# Screening crystals that contain silicon for a target Debye temperature

Which of 10 crystals that contain silicon has a Debye temperature of 309.5 K, within 8.0 K? We calculate the Debye temperature for one candidate at a time with PET-OMat-S in UPET 0.3.1.

The table below lists the known mean atomic mass for every candidate.

| candidate | structure | mean atomic mass (u) |
|---|---|---|
| Ta3Si5Ge | C2 | 84 |
| Si4SnC | Cm | 41 |
| Hf3NiSi4 | Pm | 88 |
| MgZnSiGeN4 | P1 | 31 |
| Si14SnPb | P-42m | 45 |
| WMoSi2Ge2 | Amm2 | 80 |
| Ta6Si2Ge | P-62m | 135 |
| VPdSi2 | Pmc2_1 | 53 |
| Pd2Pt3RuSi3 | Amm2 | 109 |
| NiPtSiGe | Pm | 89 |

For crystals that contain silicon, earlier results indicate that the mean atomic mass and the Debye temperature mostly move in opposite directions. The search therefore picks candidates by their mean atomic mass.

A calculation on WMoSi2Ge2 opens the search and returns 520.7 K. To bring the result down toward the target, we choose a higher mean atomic mass: Pd2Pt3RuSi3 with 109 u, giving 313.1 K. This crystal matches the target of 309.5 K, so no further candidate is needed.